Question: which of 8 films with (001) faces that contain oxygen has a net spin moment per atom of 1.65 μB, within 0.03 μB? The net spin moment per atom is calculated with PBE in SIESTA 5.4.2, one candidate at a time.

Table: density of states near the Fermi level for each candidate, from earlier calculations.

| candidate | crystal structure | film | DOS within 0.2 eV of the Fermi level (states/eV per atom) |
|---|---|---|---|
| Zr3VO8(001) | Immm | 10.2 Å | 0.22 |
| Fe2NiO3(001) | I4/mmm | 13.0 Å | 0.67 |
| MnO2(001) | rutile | 5.8 Å | 0.37 |
| VO2(001) | P4_2/mnm | 5.7 Å | 0.49 |
| Cr5S4O6(001) | – | 7 Å, S at the surface | 0.33 |
| VMnO4(001) | P2_1/c | 9.8 Å | 0.27 |
| SrRuO3(001) | Pnma | 11.2 Å | 0.48 |
| Cr5Se4O6(001) | – | 7 Å, Se at the surface | 0.56 |

The choice uses a trend from earlier results for films with (001) faces that contain oxygen: where the density of states near the Fermi level is higher, the net spin moment per atom is mostly larger.

Zr3VO8(001) is calculated first and gives 0.08 μB.

The result is below the target. A higher density of states near the Fermi level is needed, so Cr5Se4O6(001) (0.56 states/eV per atom) comes next and gives 0.69 μB.

To raise the result, the next crystal has a higher density of states near the Fermi level: Fe2NiO3(001), 0.67 states/eV per atom, giving 1.66 μB.

This is the crystal sought, and the search stops here after three runs.